# Finding the strain along [010] under uniaxial stress at which Si3Sn2C5 (Cm) reaches a set density

This search looks for the strain along [010] under uniaxial stress that gives Si3Sn2C5 (Cm) a density of 4.98 g/cm³, within 0.01 g/cm³. All runs use PBE in GPAW. The available settings are -2.4, -1.2, 0, +1.2 and +2.4 %. No others can be run.

The first run is at 0 %. It gives 5.02 g/cm³. Current value: too high. Since stretching a crystal usually lowers its density, the search moves toward +1.2 %. The run at +1.2 % gives 4.98 g/cm³. This lies within the tolerance. The search ends.